Calculations with PBE in VASP are used to identify the strain along [010] under uniaxial stress that brings the density of Ti3TaSi2Ge2 (Pmmm) to 6.74 g/cm³, within 0.01 g/cm³. Calculations can be performed only at the following settings: 0, +1.5, +3 and +4.5 %.

The first run, at 0 %, gives 6.93 g/cm³. It is known that stretching a crystal usually lowers its density. As the value at this stage is too high, the search proceeds to +3 %, which gives 6.80 g/cm³.

Drawing a straight line through the two most recent runs gives an estimate of about +4.4 %. Of the available settings, +4.5 % lies nearest, and the run there gives 6.74 g/cm³. This value lies within the tolerance, and the search concludes.